Finding the biaxial strain in the (001) plane that gives AlGa2BN4 (P-42m) a chosen phonon-limited electron mobility at 300 K

Using Quantum ESPRESSO with PBEsol, we search for the biaxial strain in the (001) plane at which AlGa2BN4 (P-42m) reaches a phonon-limited electron mobility at 300 K of 960.2 cm²/(V s), within 5.0 cm²/(V s). For the mobility, the bands were fitted to HSE06 in VASP, and the electron–phonon couplings come from a GGA in Quantum ESPRESSO. Calculations are available only at the following settings: 0, +0.75, +1.5 and +2.25 %.

The first run, at 0 %, gives 883.3 cm²/(V s). Since the first run already sat at one end of the range of settings and its value was too low, the remaining candidates all lie on one side of it. Of these, +1.5 % comes next, and it gives 968.8 cm²/(V s). Since the target falls between the values at 0 % and +1.5 %, we try +0.75 %, which lies between them, and obtain 944.9 cm²/(V s). No available setting meets the target. The neighbouring settings +0.75 % and +1.5 % give results on either side of 960.2 cm²/(V s), yet both fall outside the tolerance. The nearest is +1.5 %, with 968.8 cm²/(V s), and linear interpolation between the two places the target at about +1.23 %.